Using optB88-vdW in VASP, we calculate the band gap of 12 crystals that contain bismuth one by one until a value of 0.9 eV, within 0.1 eV, turns up. These calculations start from structures that had already been relaxed with PBE+D3(BJ).

For each candidate, the mean atomic mass is known in advance:

```
candidate     structure  mean atomic mass (u)
BiSb3Te2Se4          Pm                 114.5
Bi2S2O           P4/nmm                  99.6
BiAsTe             P3m1                 137.2
LiBiCl4            C2/m                  59.6
BiSCl              Pnma                  92.2
Bi4S3O3              C2                  98.0
Bi2SeS2           P-3m1                 112.2
AuBiPF             P3m1                 114.0
BiSbTe2Se           R3m                 133.0
CuBiCl4            C2/m                  69.1
Ta3Bi3Te4Se2       P3m1                 153.2
GaBiTe4            P2/m                 131.5
```

Earlier results for crystals that contain bismuth show that those with a higher mean atomic mass mostly have a smaller band gap. We use this to guide the choice. Candidate one: LiBiCl4. Result: 2.8 eV. The last value is too high. A higher mean atomic mass points to BiSb3Te2Se4, at 114.5 u, which gives 0.3 eV. The linear estimate from the last two results points to a mean atomic mass near 101.3 u. The nearest remaining crystal is Bi2S2O (99.6 u), which gives 0.9 eV. This is the crystal we were looking for, so the search ends here.